Goal: find the biaxial strain in the (001) plane that gives CrW3C2N2 (Fmm2) a density of 13.792 g/cm³, to within 0.050 g/cm³. Each run is a PBE calculation in CP2K 2026.2. The search is limited to -2.4, -1.2, 0, +1.2 and +2.4 %. Runs at other settings are not possible.

We start at -1.2 %. The result is 14.059 g/cm³.
Because stretching a crystal usually lowers its density, a result that is too high calls for a move toward +1.2 %. That run gives 13.573 g/cm³.
A straight line through the last two runs reaches the target near +0.1 %. The closest available setting is 0 %, which gives 13.816 g/cm³.
This is within the tolerance, so the search ends.